Choice of a crystal with a prescribed formation energy from crystals of space group P6_3mc

This section looks among 9 crystals of space group P6_3mc for one whose formation energy lies within 0.070 eV/atom of −1.982 eV/atom. Each candidate was calculated in turn with HSE06 in VASP.

The table below lists the mean nearest-neighbour distance of each candidate, taken from earlier calculations.

| candidate | mean nearest-neighbour distance (Å) |
|---|---|
| TiSiO4 | 1.6458 |
| CaInAsO | 2.2915 |
| CaAlAsO | 2.0772 |
| CaGaAsO | 2.1288 |
| SnSiO4 | 1.6551 |
| MgS | 2.4485 |
| Ga4SbAs3 | 2.4841 |
| Ga4SbP3 | 2.4040 |
| ZnS | 2.3478 |

For crystals of space group P6_3mc, earlier results indicate that the formation energy is mostly higher where the mean nearest-neighbour distance is larger. I chose the candidates accordingly.

I began with TiSiO4, which gave −3.087 eV/atom. This is too low, so I turned to a crystal with a larger mean nearest-neighbour distance: CaAlAsO, whose mean nearest-neighbour distance is 2.0772 Å. It gave −1.994 eV/atom. This crystal is the one that was sought, and the search ended after two runs.